The task is to find which of 14 crystals of three elements comes to an effective hole mass of 3.75 mₑ, allowing 0.10 mₑ. The candidates are calculated with GLLB-SC in GPAW, one at a time. For the relaxation of the crystal structures, PBEsol was used, a different method from the one behind these values. The following table shows the band gap of the candidates, which is known from earlier calculations.

| candidate | structure | band gap (eV) |
|---|---|---|
| Cu4I3Cl | Cm | 2.19 |
| GaBP2 | P3m1 | 0.72 |
| MgRh2O4 | spinel | 2.57 |
| AlGa3P4 | P-43m | 2.59 |
| TiSi2O6 | C2 | 6.88 |
| ZnPbSe2 | P3m1 | 1.34 |
| ZnHgS2 | Pmn2_1 | 1.44 |
| Mg2HgS3 | P3m1 | 2.38 |
| Sr4Te3S | Pm-3m | 3.57 |
| CdSiAs2 | I-42d | 1.32 |
| Mg3SbH3 | Pm-3m | 3.70 |
| Si3GeO8 | Cmmm | 6.42 |
| BaCa2Sb2 | P-3m1 | 2.37 |
| Zn3CdTe4 | P-43m | 1.80 |

Earlier results for crystals of three elements show that those with a larger band gap mostly also have a larger effective hole mass. This was used to guide the choice of candidates. ZnPbSe2 is calculated first, with a result of 0.49 mₑ. The value is too low. The next choice is therefore TiSi2O6, which has a larger band gap of 6.88 eV, and its result is 3.80 mₑ. Since this lies within the tolerance, this crystal is the one being searched for.